## Screening crystals with the antifluorite structure that contain nickel for a target maximum zone-centre phonon frequency without LO shift

Which of 9 crystals with the antifluorite structure that contain nickel has a maximum zone-centre phonon frequency without LO shift of 184.4 cm⁻¹ within 5.0 cm⁻¹ is determined by PBEsol calculations in VASP 6.6.1, one candidate at a time. The table lists the known mean atomic mass of every candidate.

```json
[
  {"candidate": "V2Ni", "mean atomic mass (u)": 53.53},
  {"candidate": "Fe2Ni", "mean atomic mass (u)": 56.79},
  {"candidate": "Ta2Ni", "mean atomic mass (u)": 140.20},
  {"candidate": "Mg2Ni", "mean atomic mass (u)": 35.77},
  {"candidate": "Ni2Si", "mean atomic mass (u)": 48.49},
  {"candidate": "Ti2Ni", "mean atomic mass (u)": 51.48},
  {"candidate": "Al2Ni", "mean atomic mass (u)": 37.55},
  {"candidate": "Hf2Ni", "mean atomic mass (u)": 138.56},
  {"candidate": "In2Ni", "mean atomic mass (u)": 96.11}
]
```

Earlier results for crystals with the antifluorite structure that contain nickel show that those with a higher mean atomic mass mostly have a lower maximum zone-centre phonon frequency without LO shift, which guides the choice. We start with Fe2Ni, which gives 274.3 cm⁻¹. The result is too high. Next is Hf2Ni, whose mean atomic mass is higher (138.56 u), giving 185.2 cm⁻¹. The result meets the target of 184.4 cm⁻¹ within tolerance, and the search ends with this crystal after two runs.